### Determination of the biaxial strain in the (0001) plane at which HfSe2 (R-3m) attains a specified in-plane stress

The question considered is which biaxial strain in the (0001) plane brings the in-plane stress of HfSe2 (R-3m) to 3.474 GPa, with a tolerance of 0.400 GPa. It is answered by HSE06+D3 calculations in VASP. Calculations are available only at the following settings: -3, -1.5, +1.5 and +3 %.

The first run, at −1.5 %, gives −2.203 GPa. As more stretching needs more tensile stress, and the value obtained so far was too low, the search continued with +3 %. The result was 3.693 GPa. This value lies within the tolerance of the target, and the search stops after two runs.